**Tuning the mean nearest-neighbour distance of TaNbV2Si4 (Pmmm) by pressure**

For TaNbV2Si4 (Pmmm), we look for the pressure that gives a mean nearest-neighbour distance of 2.4986 Å within 0.0020 Å, using PBEsol calculations in GPAW. Runs are possible only at 0, 4, 8 and 16 GPa, and the search therefore stays within this set.

We start at 0 GPa and obtain 2.5097 Å.

The current value is too high. Since pressure usually brings the atoms closer together, the search moves to 4 GPa, which gives 2.4973 Å. The result meets the target of 2.4986 Å within the tolerance, so the search stops here.